At which pressure does the lattice parameter a of YRh2Si2 (I4/mmm) reach 4.0277 Å, within 0.0030 Å? Calculations with MACE-MPA-0 in MACE 0.3.16 answer this. Only the settings 0, 2, 4 and 6 GPa are available for the runs, so the answer has to be one of these.

We start at 0 GPa. The result is 4.0827 Å. It is known that pressure usually shortens the lattice parameters. Since the value so far is too high, this points the search toward 2 GPa, and that setting gives 4.0632 Å. From a straight line through the two latest points, the target should be near 5.6 GPa. At 6 GPa, the nearest possible setting, we get 4.0290 Å. This meets the target of 4.0277 Å within the tolerance, and the search ends.